Searching point defects in crystals that contain molybdenum for a target change in volume per atom

Which of 12 point defects in crystals that contain molybdenum has a change in volume per atom of -1.19 %, within 0.20 %? We calculate the change in volume per atom one candidate at a time with PBE+D3(BJ) in VASP. Earlier calculations give the distance to the site's neighbours for every candidate, as the following table shows.

```
candidate   crystal structure                      defect  mean distance to neighbours (Å)
TaWMo2Se8                Pmm2   I-doped, cell of 24 atoms                           2.7349
Mo2TeSe3                 Pmm2                    16.7% As                           2.5393
NbMoSe2S2                P3m1  As-doped, cell of 24 atoms                           2.5669
W3MoSe8                  Pmm2   P-doped, cell of 24 atoms                           2.4109
Nb2Mo2Se7S               P3m1  Te-doped, cell of 36 atoms                           2.7127
TaMoSe2S2               P-6m2  In-doped, cell of 24 atoms                           2.5965
Mo2SeS3                  P3m1   P-doped, cell of 24 atoms                           2.4158
Mo2TeS3                  Imm2  Sb-doped, cell of 24 atoms                           2.7811
WMo3S8                  P-6m2  Ga-doped, cell of 48 atoms                           2.4289
TaMoTe2S2                P3m1                    12.5% Bi                           2.8984
VMoSeS3                  P3m1  Sb-doped, cell of 24 atoms                           2.8115
W3MoTe2Se6               P3m1  As-doped, cell of 36 atoms                           2.5362
```

Among point defects in crystals that contain molybdenum, a larger distance to the site's neighbours mostly goes with a larger change in volume per atom, according to earlier results. This guides which candidate we try. The first candidate is Sb-doped Mo2TeS3, and its change in volume per atom comes out as 3.41 %. This is too high, so we move to a crystal with a smaller distance to the site's neighbours: P-doped W3MoSe8, with 2.4109 Å. It gives -1.33 %. This crystal matches the target of -1.19 %, and the search ends.